For LiNbO3 (R-3c), which pressure brings the density to 4.745 g/cm³, within 0.020 g/cm³? Each trial is a PBEsol calculation in VASP. The available settings are 0, 4, 8 and 16 GPa. There are no runs at any other setting.

First run, at 0 GPa: 4.642 g/cm³.

The value so far is too low. Since pressure raises the density, the next setting to try is 4 GPa, on the side that this points to. It gives 4.757 g/cm³.

That is within the tolerance, so the search stops here.